At which thickness of a film with (100) faces does the mean nearest-neighbour distance of TaNbP2 (Imm2) reach 2.4664 Å, within 0.0010 Å? Calculations with r2SCAN in the unnamed code answer this. Runs are possible at 5, 6.6, 8.3 and 9.9 Å, and not at any setting in between.

The result of the first run, at 5 Å, is 2.4522 Å. The search began at the edge of the available settings, where the result came out too low. This leaves one direction open, and the run with 6.6 Å gives 2.4540 Å.

The last step went the right way but not far enough, so the next run is at 8.3 Å, further on. It gives 2.4665 Å. This is close enough to the target to fall within the tolerance, and the search finishes with three runs.